Identifying a crystal with a chosen mean nearest-neighbour distance among crystals that contain selenium

This search targets a mean nearest-neighbour distance of 2.3837 Å, within 0.0200 Å, among 11 crystals that contain selenium. Each candidate is calculated separately with PET-OMat-S in UPET.

The mean atomic mass of each candidate is already known and listed below.

```
candidate	structure	mean atomic mass (u)
Ti3SeS2	P-6m2	47.8
Ge3SnSe4	Cmmm	81.6
Ba4SeS3	Pm-3m	90.6
NiSe	NiAs type	68.8
GaIn3Se4	I-42m	91.3
Fe4Te3Se	Fmm2	85.6
Cd3SeS2	Imm2	80.1
InAgSe2	Amm2	95.2
Zn3SeS2	I-4m2	56.5
MnCuTeSe	R3m	81.3
CoCu2SnSe4	C2	77.6
```

Earlier results for crystals that contain selenium show that a higher mean atomic mass mostly goes with a larger mean nearest-neighbour distance, which guides the choice of candidates.

Starting with MnCuTeSe, we obtain a mean nearest-neighbour distance of 2.6676 Å. The result exceeds the target. We turn to NiSe, whose mean atomic mass is lower at 68.8 u, and obtain 2.4997 Å. A linear estimate from the last two results places the target near a mean atomic mass of 60.2 u. The closest remaining candidate, Zn3SeS2 at 56.5 u, yields 2.3869 Å. This crystal meets the target of 2.3837 Å within the tolerance, so the search stops here.